## Finding the pressure at which GeSn2C (Pmm2) reaches a target Fermi velocity

At which pressure does the Fermi velocity of GeSn2C (Pmm2) reach 8.0 ×10⁵ m/s, within 0.1 ×10⁵ m/s? We answer this with r2SCAN calculations in VASP. The crystal structures were relaxed beforehand with PBEsol. The available settings are 0, 1.5, 3 and 4.5 GPa. Runs at any other setting are not possible.

At 3 GPa, the first run gives 8.5 ×10⁵ m/s.

This is too high. One run does not show which way to go, so we try 0 GPa. It gives 8.0 ×10⁵ m/s.

This is close enough to 8.0 ×10⁵ m/s. The search ends after two runs.